At which biaxial strain in the (10-10) plane does the volume per atom of KPtS6I (P312) reach 26.39 Å³, to within 0.05 Å³? We answer this with PBEsol calculations in VASP. Only the settings -1.5, -0.75, 0, +0.75 and +1.5 % are available for runs.

We start at 0 % and obtain 26.86 Å³. The current result is too high. We know that stretching a crystal usually gives it more volume, so we move to -1.5 %, and the value there is 26.40 Å³. That is within the tolerance, which ends the search after two runs.